# Finding a wanted elastic constant C44 among crystals of the CsCl type that contain ruthenium

My question here is which of 8 crystals of the CsCl type that contain ruthenium reaches an elastic constant C44 of 108.27 GPa, with a tolerance of 2.00 GPa. I answered it by calculating candidates one after another with PBE in GPAW 26.7.0. The following table summarises the mean nearest-neighbour distance of each candidate, taken from calculations carried out earlier.

```
candidate,mean nearest-neighbour distance (Å)
HfRu,2.81
VRu,2.60
ZrRu,2.83
CuRu,2.56
TiRu,2.67
GaRu,2.62
ScRu,2.78
AlRu,2.60
```

To choose among the candidates, I rely on a trend seen in earlier results for crystals of the CsCl type that contain ruthenium: where the mean nearest-neighbour distance is larger, the elastic constant C44 is mostly lower.

I began with AlRu, for which the elastic constant C44 comes out as 125.88 GPa. This is too high, so I turned to a crystal with a larger mean nearest-neighbour distance: TiRu, whose mean nearest-neighbour distance is 2.67 Å. It gives 87.11 GPa. On a linear estimate, the target corresponds to a mean nearest-neighbour distance of about 2.63 Å. Among the candidates not yet tried, GaRu is closest with 2.62 Å. Its result is 109.40 GPa. This is the crystal I was looking for, so the search ends here, after three runs.